**Candidates from crystals of space group F-43m with a prescribed formation energy**

Which of 10 crystals of space group F-43m has a formation energy of -1.075 eV/atom within 0.080 eV/atom? To answer this, candidates were calculated one after another using r2SCAN as implemented in GPAW. The following table gives the known mean atomic mass for every candidate.

| candidate | mean atomic mass (u) |
|---|---|
| BaLaAgTeO6 | 60.77 |
| LiCd2Ge | 76.10 |
| TiNbCo4 | 62.75 |
| Li2InNi | 46.85 |
| LuYAuOs | 162.77 |
| CaAu5 | 170.82 |
| Na2HgSn | 91.32 |
| MgAl4CdS8 | 35.79 |
| CdAg2Pb | 133.84 |
| CaCr4CoO8 | 31.07 |

Previous results for crystals of space group F-43m show a general tendency for the formation energy to be higher when the mean atomic mass is higher, and candidates were chosen with this in mind.

The first candidate is Li2InNi, for which the formation energy comes out at -0.202 eV/atom. This is too high, so a crystal with a lower mean atomic mass was chosen next: CaCr4CoO8, with a mean atomic mass of 31.07 u. It gives -2.338 eV/atom. A straight line through the last two results puts the target at a mean atomic mass of about 40.40 u. Of the remaining candidates, MgAl4CdS8 comes closest (35.79 u), and it gives -1.280 eV/atom. The search ended without success. Judging from the values already computed and from the rule by which candidates were chosen, a suitable crystal would have its mean atomic mass in the range 35.79 u to 46.85 u. No remaining candidate meets this condition. Of those calculated, MgAl4CdS8 came closest, at -1.280 eV/atom.